This section looks for the biaxial strain in the (001) plane that gives CrCS (Pmn2_1) a volume per atom of 10.457 Å³, within 0.020 Å³. All runs use LDA in VASP 6.6.1. Calculations are available only at -0.8, 0, +0.8 and +1.6 %.

The starting point is +1.6 %. There the value is 10.815 Å³. A result that is too high calls for a change of setting. The change is chosen because stretching a crystal usually gives it more volume. 0 % is taken next. It yields 10.573 Å³.

A linear estimate gives about -0.77 %. The run is made at -0.8 %, as close as the settings allow. The result is 10.458 Å³. The target of 10.457 Å³ is reached within the tolerance. The search ends after three runs.